For 12 crystals that contain tellurium, the aim was to find one with a formation energy of -0.13 eV/atom, within 0.01 eV/atom. The formation energy was obtained one candidate at a time, with PBE+D3 in SIESTA. For each candidate, the mean atomic mass, which was known beforehand, is given in the following table.

```json
[
  {"candidate": "In4TeSe2S (P3m1)", "mean atomic mass (u)": 97},
  {"candidate": "MgZn2CdTe4 (P-4m2)", "mean atomic mass (u)": 97},
  {"candidate": "Bi2Sb2Te4SeS (Cm)", "mean atomic mass (u)": 128},
  {"candidate": "MgZn2HgTe4 (P-4m2)", "mean atomic mass (u)": 108},
  {"candidate": "GaInTe2 (P-6m2)", "mean atomic mass (u)": 110},
  {"candidate": "In3Sb3Te8Se (Cm)", "mean atomic mass (u)": 121},
  {"candidate": "Zn3Cd5Te8 (Cm)", "mean atomic mass (u)": 111},
  {"candidate": "Al2TeSe (R3m)", "mean atomic mass (u)": 65},
  {"candidate": "MgHgTeSe (R3m)", "mean atomic mass (u)": 108},
  {"candidate": "Cd2TeSe (C2)", "mean atomic mass (u)": 108},
  {"candidate": "ZnHg4Te5 (I-4m2)", "mean atomic mass (u)": 151},
  {"candidate": "Mg2Cd3HgTe6 (C2)", "mean atomic mass (u)": 113}
]
```

The candidates were chosen with the help of earlier results for crystals that contain tellurium, in which a higher mean atomic mass mostly goes together with a higher formation energy. The search was started with GaInTe2, which gave -0.35 eV/atom. Too low a result was obtained, and the next candidate, ZnHg4Te5, was picked for its higher mean atomic mass of 151 u. Its result is -0.13 eV/atom. This lies within the tolerance, and the search was stopped after two runs, with this crystal as the result.